This section asks which pressure gives GeS (rock salt) a volume per atom of 17.3 Å³, within 0.1 Å³. Each run is a PBEsol calculation in Quantum ESPRESSO 7.5. The calculations are limited to a fixed set of settings, namely 0, 2.5, 5 and 7.5 GPa.

We start at 0 GPa, which gives 19.0 Å³.

So far the value is too high. Since pressure lowers the volume per atom, the next run moves to the side that this points to, with 2.5 GPa, and gives 18.4 Å³.

From a linear estimate based on the last two runs, the target lies at about 7.1 GPa. Running at 7.5 GPa, the nearest available setting, yields 17.4 Å³.

With the result inside the tolerance around the target of 17.3 Å³, the search is complete.